Searching crystals of space group I4/m for a wanted mean nearest-neighbour distance

I looked for a crystal among 10 crystals of space group I4/m with a mean nearest-neighbour distance of 2.111 Å within 0.020 Å, calculating one candidate at a time with r2SCAN in the unnamed code. The table gives the known mean atomic mass of each candidate.

```
candidate,mean atomic mass (u)
Ag4TeSe5,95
Sr2CaRuO6,41
Sr2TiPbO6,53
Sr2ZrPbO6,57
Cu4W,88
MgCd2WO6,53
La2ScTiO6,47
In2TeS4,69
Sr2HfPbO6,66
Mg4VO5,23
```

For crystals of space group I4/m, earlier results show a larger mean nearest-neighbour distance mostly in those with a higher mean atomic mass. The search follows this.

1. I started with Ag4TeSe5. Its mean nearest-neighbour distance comes out as 2.743 Å.
2. The result is above the target, so I took La2ScTiO6, with a lower mean atomic mass of 47 u. It gives 2.110 Å.

So this crystal is the one that was wanted, and no further candidates need to be checked.